This brief records a search for the share of Sc replaced by Zr that brings the volume per atom of ScN (rock salt) to 12.000 Å³, to within 0.040 Å³, using MACE-MPA-0 as implemented in MACE 0.3.16. The runs were restricted to 0, 12.5, 50, 75 and 100 %, and no other settings can be evaluated.

The first run, at 12.5 %, gives 11.567 Å³. This is too low. As a single run does not show which direction to take, a second run is made at 0 %. It gives 11.515 Å³. Reversing direction after the last step, the next calculation is made at 50 %, giving 11.809 Å³. A straight line through the last two runs reaches the target at about 82 %. The nearest available setting, 75 %, gives 12.028 Å³. This meets the target within the tolerance. The search concludes after four runs.